To find which of 13 crystals of space group Pmm2 has a band gap of 1.34 eV within 0.07 eV, candidates are calculated singly with optB88-vdW in VASP. Geometries were taken from a prior relaxation with PBEsol.

For each candidate, the mean atomic mass is known in advance:

| candidate | mean atomic mass (u) |
|---|---|
| ZnCdHg2Te4 | 136 |
| LiZr2BiSe6 | 87 |
| MnFe2Ni6Pd3 | 70 |
| Al5InP6 | 36 |
| Al5InAs6 | 58 |
| CaTi2SnO6 | 35 |
| Zn3CdCu4Ag4 | 83 |
| Al2Ga4AsP5 | 47 |
| Ga5InSb5P | 92 |
| ScInTe2H2 | 69 |
| CdAg5Sn2 | 111 |
| Al5InSb6 | 82 |
| BaCaTi2O6 | 37 |

Earlier results for crystals of space group Pmm2 show that those with a higher mean atomic mass mostly have a smaller band gap. This trend guided the choice of candidates.

First, ZnCdHg2Te4 is calculated: 0.00 eV.

With the value too low, the next candidate is LiZr2BiSe6, with a lower mean atomic mass (87 u). It yields 0.36 eV.

The target lies above this value, so Al2Ga4AsP5, at a lower mean atomic mass of 47 u, is calculated next: 1.52 eV.

A straight line through the last two points suggests a mean atomic mass of about 53 u, so Al5InAs6, with 58 u, is next. It gives 1.30 eV.

The crystal matches the target of 1.34 eV. The search ends after four runs.